To find the biaxial strain in the (0001) plane that brings the density of LuYO3 (P3m1) to 7.864 g/cm³ (within 0.020 g/cm³), I ran a series of PBE calculations in GPAW. Runs are only possible at -3, -1.5, 0, +1.5 and +3 %, so I'll stick to those.

I started at -3 % and got 7.967 g/cm³. The current value is too high. I went to 0 % because stretching a crystal usually lowers its density, and that run returned 7.749 g/cm³. Linearly, the last two runs point to about -1.6 %. I used -1.5 %, the nearest available setting, which comes out at 7.858 g/cm³. That is within the tolerance, so I stopped there.

I've put every run from above into the table below, in chronological order.

```
strain (%)  density (g/cm³)
-3                    7.967
0                     7.749
-1.5                  7.858
```